**Screening crystals of three elements by density**

We search 10 crystals of three elements for a density of 3.482 g/cm³, within 0.300 g/cm³. Candidates are calculated one by one with PBEsol in Quantum ESPRESSO 7.5. We already have the mean atomic mass for all candidates. The table lists it.

```
candidate	structure	mean atomic mass (u)
AlB2N3	Imm2	15
CoWSi	half-Heusler	90
SrRuO3	Cmcm	47
ZnNi2Cu	Heusler	62
CaHfTe3	Pnma	120
Ta5Al2C3	R-3m	99
HfTiH4	P4/nmm	38
Ba2NF	R-3m	77
NiRuGe	P6_3/mmc	77
AlC2N	P222_1	16
```

Earlier results on crystals of three elements show mean atomic mass and density rising together in most cases. So a higher mean atomic mass points to a higher density.

First comes Ba2NF, with a result of 5.676 g/cm³. The result exceeds the target, so a lower mean atomic mass is needed. SrRuO3 has 47 u and gives 6.641 g/cm³. The result for SrRuO3 went the wrong way. The mean atomic mass does not fully control the result. The search continues. Since the value is too high, the next candidate has a lower mean atomic mass. That is AlB2N3, with 15 u. Its result is 3.461 g/cm³. So this crystal is the one. The search took three runs.